**Screening crystals of space group P-3m1 for a target lattice thermal conductivity at 300 K**

We screen 12 crystals of space group P-3m1 for a lattice thermal conductivity at 300 K of 0.9 W/(m K), within 0.2 W/(m K), calculating one candidate after another with PET-OMat-S in UPET. Known values of the mean atomic mass for the candidates:

| candidate | mean atomic mass (u) |
|---|---|
| CaCd2P2 | 65.4 |
| MgPb2Se3 | 112.6 |
| La2S3 | 74.8 |
| CaMg2Sb2 | 66.4 |
| CaMg2As2 | 47.7 |
| Rb2PtC2 | 78.0 |
| BaMg2Sb2 | 85.9 |
| CaMg2P2 | 30.1 |
| La2Se3 | 102.9 |
| SrMg2Sb2 | 76.0 |
| Li2ZrN2 | 26.6 |
| NaLi2LaSb2 | 69.9 |

Earlier results for crystals of space group P-3m1 show that those with a higher mean atomic mass mostly have a lower lattice thermal conductivity at 300 K, which guides the choice. The search begins with SrMg2Sb2, at 5.3 W/(m K). This is too high, so a crystal with a higher mean atomic mass is next: MgPb2Se3, at 112.6 u. It gives 0.8 W/(m K). This is within tolerance of the target, 0.9 W/(m K), so this crystal is the one sought. The search took two runs.